The task is to find the biaxial strain in the (001) plane at which K2NiO2 (I4/mmm) has a volume per atom of 19.10 Å³, within 0.04 Å³. The runs use PBEsol in VASP 6.6.1. The calculations can be done at -3, -2, -1 and 0 % and at no other setting.

The first run is at 0 %. It gives 19.39 Å³. Because stretching a crystal usually gives it more volume and the current value is too high, the next setting to try is -2 %. This yields 18.82 Å³. From the last two runs, a straight line puts the target at about -1.0 %. At -1 % the value is 19.10 Å³. The tolerance is met. The search stops here.